We look for an ionisation energy of 8.183 eV, to within 0.090 eV, among 11 films that contain tin, calculating the candidates one by one with PBEsol in VASP.

The table below gives the band gap for each candidate, as obtained in earlier calculations.

```json
[
  {"candidate": "GeSn4Te5(11-20)", "crystal structure": "R-3m", "film": "8.8 Å", "band gap (eV)": 0.359},
  {"candidate": "GeSnTe2(110)", "crystal structure": "P4/mmm", "film": "6.1 Å", "band gap (eV)": 0.348},
  {"candidate": "SnSeS(110)", "crystal structure": "I4_1md", "film": "5.3 Å", "band gap (eV)": 0.777},
  {"candidate": "MgZn2SnO4(010)", "crystal structure": "–", "film": "11 Å, Sn at the surface", "band gap (eV)": 2.036},
  {"candidate": "MgSnO3(0001)", "crystal structure": "R-3", "film": "9.4 Å", "band gap (eV)": 3.036},
  {"candidate": "SiGe2Sn(010)", "crystal structure": "Fmm2", "film": "14.8 Å, H-capped", "band gap (eV)": 0.260},
  {"candidate": "Sn2TeS(010)", "crystal structure": "Cm", "film": "4.3 Å", "band gap (eV)": 1.110},
  {"candidate": "NaSnN(11-20)", "crystal structure": "P6_3mc", "film": "8.3 Å", "band gap (eV)": 0.608},
  {"candidate": "Sn3N4(0001)", "crystal structure": "P6_3/m", "film": "3.4 Å", "band gap (eV)": 1.223},
  {"candidate": "SnSiO4(010)", "crystal structure": "P2_12_12", "film": "4.9 Å", "band gap (eV)": 2.957},
  {"candidate": "SnPbSeS(11-20)", "crystal structure": "R3m", "film": "4.2 Å", "band gap (eV)": 1.329}
]
```

To choose the next candidate, we rely on a trend seen in earlier results for films that contain tin: a larger band gap mostly comes with a higher ionisation energy.

Starting with Sn3N4(0001), we get 6.130 eV. To bring the result up, we choose SnSiO4(010), whose band gap is larger at 2.957 eV. The calculation gives 8.135 eV. The value agrees with the target within the tolerance, and the search is complete after two runs.